Picking a crystal by its ionisation energy: a look at films with (11-20) faces

Which of 11 films with (11-20) faces has an ionisation energy of 6.63 eV, within 0.10 eV? To find out, we calculate the ionisation energy with r2SCAN in VASP, one candidate at a time.

We can start from earlier results, which give the following values of band gap for the candidates.

\begin{tabular}{lrrr}
\hline
candidate & crystal structure & film & band gap (eV) \\
\hline
BaCd2P2(11-20) & P-3m1 & 8.9 Å & 1.1 \\
NaLuS2(11-20) & R-3m & 5.8 Å & 2.2 \\
ScInN2(11-20) & R-3m & 8.2 Å & 0.3 \\
InAlSb2(11-20) & P3m1 & 6.7 Å & 0.8 \\
In2SbP(11-20) & P3m1 & 4.4 Å & 1.9 \\
ScAlO3(11-20) & R-3 & 10.0 Å & 4.0 \\
SiGeSn2(11-20) & P3m1 & 6.3 Å, H-capped & 1.9 \\
KNO3(11-20) & R3m & 5.5 Å & 3.9 \\
AlInP2(11-20) & R3m & 9.9 Å & 1.4 \\
Si3Ge4C(11-20) & P3m1 & 3.7 Å & 0.9 \\
ZrHfSe4(11-20) & R-3m & 4.9 Å & 0.2 \\
\hline
\end{tabular}

Earlier results for films with (11-20) faces offer a useful guide: those with a larger band gap mostly have a higher ionisation energy as well.

The search begins with AlInP2(11-20), giving 5.65 eV. The value lies below the target. A crystal with a larger band gap should help, so NaLuS2(11-20) (2.2 eV) is next, giving 4.79 eV. NaLuS2(11-20) breaks the rule of thumb. Its result lies further from the target, which shows that the band gap alone does not decide the outcome. Since the value falls short, we look for a larger band gap and choose ScAlO3(11-20), with 4.0 eV. Its result is 6.58 eV. This crystal fits the target of 6.63 eV, and the search ends here.